The question for TiPt4Si3 (Pm) is at which biaxial strain in the (010) plane its volume per atom reaches 15.384 Å³, within 0.008 Å³. We answer it with PBEsol calculations in VASP. The setup allows runs at -2.4, -1.6, -0.8 and 0 % only, and nothing in between.

The first run, at −2.4 %, gives 15.222 Å³. Our current value was too low. Physics helps here: stretching a crystal usually gives it more volume. That fixes the side of the next setting, −1.6 %, and the run there gave 15.277 Å³. A linear estimate from the two most recent runs gives about −0.04 %. The nearest available setting is 0 %, which yields 15.389 Å³. This lies close enough to the target value of 15.384 Å³, so no further runs are needed.